Search for a target surface energy among films with (11-20) faces

Among 9 films with (11-20) faces, we seek one with a surface energy of 1.6 J/m² within 0.1 J/m². The surface energy is calculated for one candidate at a time with PBEsol+D3 in SIESTA 5.4.2. The following table gives the mean nearest-neighbour distance of the candidates, taken from previous calculations.

| candidate | crystal structure | film | mean nearest-neighbour distance (Å) |
|---|---|---|---|
| MgZnSe2(11-20) | R3m | 6.1 Å | 2.4519 |
| GaInSb2(11-20) | P3m1 | 6.8 Å | 2.6993 |
| Zn3Te2Se(11-20) | P3m1 | 8.5 Å | 2.5197 |
| CdO(11-20) | wurtzite | 3.6 Å | 2.1112 |
| CdTe(11-20) | wurtzite | 4.6 Å | 2.7509 |
| MgGeN2(11-20) | P3m1 | 6.4 Å | 1.8640 |
| InN(11-20) | wurtzite | 9.0 Å | 2.1310 |
| LaAuO2(11-20) | R-3m | 7.8 Å | 2.0734 |
| CdS(11-20) | wurtzite | 6.2 Å | 2.4744 |

As earlier results for films with (11-20) faces show, candidates whose mean nearest-neighbour distance is larger usually have a surface energy that is lower. The search is steered by this trend.

Calculation of the surface energy of MgZnSe2(11-20), the first candidate, gives 0.7 J/m². This result is too low, so a crystal with a smaller mean nearest-neighbour distance is chosen next: MgGeN2(11-20), with a mean nearest-neighbour distance of 1.8640 Å. It gives 1.5 J/m². This identifies the crystal sought, and no further candidates need to be examined.